We search 14 crystals of space group Cmc2_1 for a band gap of 0.9 eV, within 0.1 eV, calculating one candidate at a time with PBE in CP2K 2026.2. Earlier calculations give the formation energy of each candidate:

```
candidate  formation energy (eV/atom)
Sc2ZrGeO7                     −2.7606
Sr2YInTe5                     −1.3122
BaCa2P2                       −1.0941
Sc2TiGeO7                     −2.6883
RuMoN2                         0.0875
Pt4Si3Ge                      −0.5901
PdBi                          −0.2229
Ge2As2O                       −0.3599
Sc2HfGeO7                     −2.8170
Hf2N2O                        −2.1537
BaCa2Sb2                      −1.0474
NbSi2C3                        0.0069
Ti2SN2                        −1.3023
Ti2N2O                        −1.8431
```

The choice follows a trend seen in earlier results for crystals of space group Cmc2_1. Those with a higher formation energy mostly have a smaller band gap.

1. We begin the search with Sc2TiGeO7 and obtain 3.0 eV.
2. The value is too high. Next comes Pt4Si3Ge, whose formation energy of −0.5901 eV/atom is higher, and it gives 0.0 eV.
3. We fit a straight line to the last two results and read off a formation energy of about −1.2196 eV/atom. Next is Ti2SN2, whose formation energy of −1.3023 eV/atom is closest. It gives 1.3 eV.
4. A straight line through the last two results puts the target at a formation energy of about −1.0832 eV/atom. Of the candidates left, BaCa2P2 comes nearest (−1.0941 eV/atom), and it gives 0.8 eV.

This is the crystal we are looking for, so the search stops here.